The question addressed here is which of 13 crystals of space group P-4m2 that contain germanium has a band gap of 1.098 eV, within 0.090 eV. The band gap is calculated for one candidate at a time with HSE06 in VASP. The crystal structures used in these calculations had previously been relaxed with r2SCAN.

The following table lists the candidates together with their mean atomic mass, which is already known.

| candidate | mean atomic mass (u) |
|---|---|
| Sc2Au2GeSn | 112.53 |
| Ge3Sn | 84.15 |
| AlCo2SiGe2 | 53.03 |
| TaSiGe2 | 88.57 |
| SiGeSn2 | 84.53 |
| MgGeP2 | 39.72 |
| GeSiC2 | 31.18 |
| Ge3C | 57.48 |
| HfGeO4 | 52.52 |
| Si7Ge | 33.65 |
| ZnGeP2 | 49.99 |
| Ge3Pb | 106.27 |
| ZnGeAs2 | 71.96 |

In crystals of space group P-4m2 that contain germanium, a higher mean atomic mass has usually been associated with a smaller band gap. This observation, limited to crystals of space group P-4m2 that contain germanium, guides the order in which candidates are examined.

1. For Ge3Pb, the first candidate, the band gap is found to be 0.000 eV.
2. The value lies below the target. The next candidate is therefore ZnGeAs2, with a lower mean atomic mass of 71.96 u, and its calculation yields 0.221 eV.
3. This result is too low, so a crystal with a lower mean atomic mass is taken next: ZnGeP2, whose mean atomic mass is 49.99 u. It gives 0.968 eV.
4. As the result is too low, MgGeP2 is chosen next, its mean atomic mass of 39.72 u being lower. It produces 1.070 eV.

The value lies within the tolerance of the target, and the crystal sought has been identified after four runs.